Which of 10 crystals that contain silicon has a density of 9.67 g/cm³, within 0.20 g/cm³? The density is calculated for one candidate at a time with PBEsol in GPAW. Known values of mean atomic mass for the candidates are listed in the following table.

```json
[
  {"candidate": "SnSiO4 (Pnc2)", "mean atomic mass (u)": 35.1},
  {"candidate": "TiNi2PtSi4 (Pm)", "mean atomic mass (u)": 59.1},
  {"candidate": "CsRbLa2Si8 (C2)", "mean atomic mass (u)": 60.1},
  {"candidate": "ZrVSiC (R3m)", "mean atomic mass (u)": 45.6},
  {"candidate": "ZrSi3Ge3C (Pmm2)", "mean atomic mass (u)": 50.7},
  {"candidate": "Si5GeC2 (I-42m)", "mean atomic mass (u)": 29.6},
  {"candidate": "HfTiSi2 (Pmmm)", "mean atomic mass (u)": 70.6},
  {"candidate": "NiPtSi2 (Pmn2_1)", "mean atomic mass (u)": 77.5},
  {"candidate": "Nb8Ni2SiSb (P422)", "mean atomic mass (u)": 84.2},
  {"candidate": "Pd6Pt2SiGe7 (Cm)", "mean atomic mass (u)": 97.8}
]
```

Previous calculations on crystals that contain silicon show that a higher density is mostly found together with a higher mean atomic mass. The next candidate is chosen with this in mind.

1. Calculation begins with SnSiO4, which gives 5.95 g/cm³.
2. The last value being too low, NiPtSi2 follows, with a higher mean atomic mass of 77.5 u. It returns 9.53 g/cm³.

This is the crystal that was sought, and the search ends here.